The aim of this experiment is to find the biaxial strain in the (111) plane at which AlSb (zinc blende) has a strain normal to the plane of 1.20 %, with a tolerance of 0.10 %. The runs use PBEsol in Quantum ESPRESSO 7.5. Calculations are available only at the following settings: -2, -1, +1 and +2 %.

Run 1 is made at +1 %. It gives -0.55 %.
The value so far is too low. Since a crystal that is stretched in a plane usually gets thinner across it, the next run moves to -1 %, which gives 0.57 %.
The last two runs, joined by a straight line, point to roughly -2.1 %. The closest setting that can be used is -2 %, and it yields 1.16 %.
This meets the target of 1.20 %: at -2 % the value is 1.16 %. The search took three runs.